Tuning the strain normal to the plane of Zn8Cu5 (I-43m) by biaxial strain in the (001) plane

The aim was to find the biaxial strain in the (001) plane at which the strain normal to the plane of Zn8Cu5 (I-43m) reached 0.84 %, within 0.07 %. This was done with PBE calculations in VASP. Runs could be performed only at -1, -0.5, +0.5 and +1 %.

The search began at −0.5 %, which gave 0.44 %. Because a crystal that is stretched in a plane usually gets thinner across it, and the value obtained so far was too low, the appropriate next setting was −1 %. It gave 0.80 %. That value was close enough to 0.84 %, and no further runs were made. In total the search took two runs.